**Minimum direct gap screening across crystals that contain germanium**

Which of these 12 crystals that contain germanium reaches a minimum direct gap of 3.484 eV, to within 0.200 eV? Candidates were calculated one by one, GLLB-SC in GPAW. All calculations use structures relaxed previously with PBEsol. The mean atomic mass of each candidate is already known:

| candidate | mean atomic mass (u) |
|---|---|
| GeO2 (P4_12_12) | 34.9 |
| HfSi2GePb2N8 (Cm) | 59.6 |
| SiGeO4 (Cmmm) | 27.5 |
| GeS (R3m) | 52.3 |
| MgGeN2 (R-3m) | 31.2 |
| MgGeO2 (Amm2) | 32.2 |
| Ge3N4 (Fd-3m) | 39.1 |
| Al2SiGeO7 (Cm) | 24.2 |
| Si5GeN8 (R-3m) | 23.2 |
| Si4GeSnN8 (Pm) | 29.7 |
| Si3Ge (Cm) | 39.2 |
| LiGeBO4 (I-4) | 22.1 |

Among crystals that contain germanium, a higher mean atomic mass has mostly gone with a smaller minimum direct gap in earlier results, so the search uses that.

First candidate: SiGeO4, with a minimum direct gap of 5.372 eV. That is above target. Next is GeO2, with a higher mean atomic mass of 34.9 u. Result: 6.301 eV. For GeO2 the value moved away from the target. The tendency with mean atomic mass does not hold here. Since the value is too high, a higher mean atomic mass is needed. Si3Ge, with 39.2 u, gives 1.075 eV. A straight line through the last two results puts the target at a mean atomic mass of about 37.2 u. The closest remaining candidate is Ge3N4 (39.1 u), which gives 3.530 eV. That is close enough to 3.484 eV to be within the tolerance, so this crystal is the one sought.